Using r2SCAN+rVV10 in VASP 6.6.1, we compute the minimum direct gap of 15 crystals of two elements one by one until a candidate reaches 3.594 eV within 0.200 eV. Before computing these values, we optimize the structures with HSE06+D3. The table below lists the mean atomic mass, which we know in advance for all candidates.

```
candidate	mean atomic mass (u)
SiS2 (P2_1/c)	30.7
HgO (Pnma)	108.3
CO2 (Pnma)	14.7
WSe2 (P6_3/mmc)	113.9
SnSe2 (CdI2 type)	92.2
CS2 (Pnma)	25.4
WS2 (P6_3/mmc)	82.7
CF4 (C2/c)	17.6
Te2C (Pnma)	89.1
AuCl3 (P2_1/c)	75.8
Sb2Te3 (R-3m)	125.3
MoS2 (R3m)	53.4
Sb2S3 (Pnma)	67.9
CO2 (R-3c)	14.7
H3C5 (P2_1/c)	7.9
```

The choice of candidates follows a trend seen in earlier results for crystals of two elements. In these, a higher mean atomic mass usually comes with a smaller minimum direct gap.

We start with Sb2S3 and obtain a minimum direct gap of 1.592 eV. A lower mean atomic mass should raise the result, so we calculate CS2, with 25.4 u, and find 3.596 eV. This crystal fulfils the criterion, which concludes the search.